The effective hole mass of B6PN5 (R3) was to be brought to 0.753 mₑ, within 0.002 mₑ, by choice of the biaxial strain in the (0001) plane. The runs used PBEsol in VASP 6.6.1. Only the settings -3.6, -2.4, -1.2 and 0 % were available for the runs.

The search began at -3.6 %, which gave 0.748 mₑ.

With the first run already at the end of the available settings and its result too low, only one side was left to search. The run at -2.4 % followed and gave 0.757 mₑ. Results for -3.6 % and -2.4 %, neighbouring settings, fell on either side of 0.753 mₑ, both outside the tolerance, so no setting was found. The result for -2.4 %, 0.757 mₑ, was the closest. On a straight line between the two results the target would be reached at about -2.9 %.